A target bulk modulus among crystals that contain arsenic

Target: a bulk modulus of 69.9 GPa, within 1.0 GPa, among 13 crystals that contain arsenic. Candidates are computed in turn with PET-OMat-S+D3(BJ) in UPET.

Earlier calculations already provide the formation energies of the candidates, shown here:

```
candidate,structure,formation energy (eV/atom)
Al3Ga2As3P2,Imm2,-0.4113
Al3Tl3Sb2AsP3,P31m,-0.0114
Al5As4P,Cm,-0.4412
AlGaIn2As4,P-4m2,-0.2424
AlIn4AsP4,Cm,-0.2461
Mg2Ge2Sb3As,C2,-0.0373
BiSb2AsS6,Cm,-0.3047
Ca3Ag3As2P,P3,-0.8118
AlGaInAs3,Pm,-0.2724
Al2AsP,Cm,-0.4910
Ga5InAs6,P3m1,-0.2485
In2AsP,R3m,-0.1690
Ga2InAs3,P3m1,-0.2236
```

Earlier results for crystals that contain arsenic show that a higher formation energy mostly goes with a lower bulk modulus, which guides the choice.

1. First candidate: In2AsP, with a bulk modulus of 58.5 GPa.
2. The result is too low. Next comes BiSb2AsS6, whose formation energy is lower (−0.3047 eV/atom). It gives 24.2 GPa.
3. The result for BiSb2AsS6 moved away from the target, against the rule of thumb, so formation energy is not all that counts. The search goes on. To go up, the next choice is Ca3Ag3As2P, whose formation energy of −0.8118 eV/atom is lower. It gives 70.3 GPa.

With this result the search has found its crystal, after three runs.